At which share of S replaced by Se does the mean nearest-neighbour distance of MgHgS2 (P-4m2) reach 2.489 Å, within 0.006 Å? Calculations with PBEsol in VASP answer this. Calculations can be done at 0, 25, 75 and 100 % and at no other setting.

At 0 %, the first run gives 2.472 Å. A value that is too low at the outermost setting leaves a single direction open. The search therefore continues with 75 % and obtains 2.525 Å. A straight line through the two latest results crosses the target near 24 %. The closest available setting is 25 %, and it yields 2.488 Å. The result lies close enough to 2.489 Å, so the search stops after three runs.